A target density among crystals of space group Pmm2

We search 12 crystals of space group Pmm2 for a density of 4.7 g/cm³, within 0.2 g/cm³. Candidates are calculated one by one with revTPSS in VASP.

As a guide, here is the known mean atomic mass of every candidate.

| candidate | mean atomic mass (u) |
|---|---|
| MgCdSnO3 | 51 |
| CdHgTeSe | 130 |
| NbCd2SbAs4 | 92 |
| Ti3Al3Ru2 | 53 |
| NaLiSb2Se4 | 74 |
| NbMoN2 | 54 |
| AgIrW2 | 167 |
| TaCd2SbAs4 | 103 |
| VCd2SbAs4 | 87 |
| Ca2Li2SbAs | 48 |
| Zn3BiP | 87 |
| Al2In2SbAs2P | 73 |

A guide for crystals of space group Pmm2: when the mean atomic mass is higher, the density is mostly higher. Earlier results show this. Starting with CdHgTeSe, we obtain 6.7 g/cm³. We need to come down, so we choose TaCd2SbAs4, whose mean atomic mass is lower, at 103 u. This gives 6.1 g/cm³. The result exceeds the target, so a lower mean atomic mass is needed. NbCd2SbAs4 has 92 u and gives 5.4 g/cm³. The value is too high. Next comes VCd2SbAs4, whose mean atomic mass is lower, at 87 u. It gives 5.4 g/cm³. This lies above the target. We move to a lower mean atomic mass and pick NaLiSb2Se4 (74 u). It gives 5.0 g/cm³. A straight line through the last two results puts the target at a mean atomic mass of about 64 u. The closest remaining candidate is Al2In2SbAs2P, at 73 u. It gives 4.6 g/cm³. The target was 4.7 g/cm³, and this crystal meets it. We stop after six runs.